The aim is to find the biaxial strain in the (001) plane at which AlIn3As4 (Cm) has a volume per atom of 26.50 Å³ (tolerance 0.02 Å³). Calculations were run with PBEsol in GPAW. The available settings are limited to -1.5, -1, -0.5 and 0 %.

Starting at 0 %, the value obtained is 26.65 Å³. It is known that stretching a crystal usually gives it more volume. As the value at this point was too high, -0.5 % was chosen next and returned 26.50 Å³. As this is close enough to the target of 26.50 Å³, no further runs were needed.